Finding the strain along [001] under uniaxial stress that gives Ge (diamond) the wanted mean nearest-neighbour distance

This memo tracks a search on Ge (diamond). The strain along [001] under uniaxial stress is varied until the mean nearest-neighbour distance is 2.5176 Å within 0.0006 Å. All runs use GFN1-xTB in tblite 0.8.0. The calculations cover -2, -1, 0, +1 and +2 %. No other settings are available.

The first run is at −2 %. It gives 2.5066 Å. The last result was too low. The next step follows because stretching a crystal usually moves its atoms apart. It is 0 %, which gives 2.5118 Å. A linear estimate puts the target near +2.2 %. The run at +2 %, the nearest available, gives 2.5180 Å. The target was 2.5176 Å. This result is within the tolerance, so the search stops.